Among 13 crystals of three elements, I want one whose cohesive energy is 4.30 eV/atom, within 0.05 eV/atom. I run RPA@HF in VASP, one candidate after another. The geometries come from an earlier HSE06 relaxation.

The mean atomic mass is known in advance for all candidates:

\begin{tabular}{lr}
\hline
candidate & mean atomic mass (u) \\
\hline
CaCu2S2 (P-3m1) & 46.26 \\
SbNO (I2\_12\_12\_1) & 50.59 \\
SrMgO2 (P4/mmm) & 35.98 \\
BePbN2 (I-42d) & 61.06 \\
ZnCN2 (R-3m) & 26.35 \\
PNO (I2\_12\_12\_1) & 20.33 \\
B2AsP (Cm) & 31.88 \\
HgCN2 (R-3m) & 60.15 \\
BaSrO4 (Cmmm) & 48.16 \\
CaCu2Se2 (P-3m1) & 65.02 \\
MgCdS2 (P-4m2) & 50.21 \\
AsNO (I2\_12\_12\_1) & 34.98 \\
CdCN2 (R-3m) & 38.11 \\
\hline
\end{tabular}

Among crystals of three elements, a higher mean atomic mass has mostly gone with a lower cohesive energy in earlier results. This guides my choice.

1. I begin with MgCdS2 and get a cohesive energy of 3.18 eV/atom.
2. Below target. The next choice is ZnCN2, with a lower mean atomic mass of 26.35 u, giving 4.27 eV/atom.

This is the crystal I was looking for.